Calculations with r2SCAN in VASP serve to determine the pressure at which MgF2 (rutile) reaches a density of 3.469 g/cm³, within 0.010 g/cm³. The accessible settings are limited to 0, 2.5, 5, 7.5 and 10 GPa, and no intermediate values can be run.

The first run, at 0 GPa, gives 3.215 g/cm³. At this stage the value is too low. Given that pressure raises the density, 2.5 GPa is the setting to try next, and it gives 3.285 g/cm³. Using a straight line through the last two runs, the estimate is about 9.1 GPa. The nearest setting, 10 GPa, yields 3.472 g/cm³. This meets the target of 3.469 g/cm³ within the tolerance, and no further runs are needed after three runs.